Calculations with LDA in SIESTA 5.4.2 serve to find the share of O replaced by N that brings the lattice parameter c of ZnO (wurtzite) to 5.25 Å, to within 0.01 Å. Calculations are available only at 0, 5.56, 12.5 and 25 %, so the answer must be chosen from these settings.

Starting at 0 % gives 5.14 Å. The value from the first run, made at a limiting setting, falls below the target. The search therefore continues on the only side left, where 12.5 % gives 5.17 Å.

A further step in the same direction, to 25 %, gives 5.25 Å, the last one having fallen short of the target. With this result inside the tolerance, the search stops.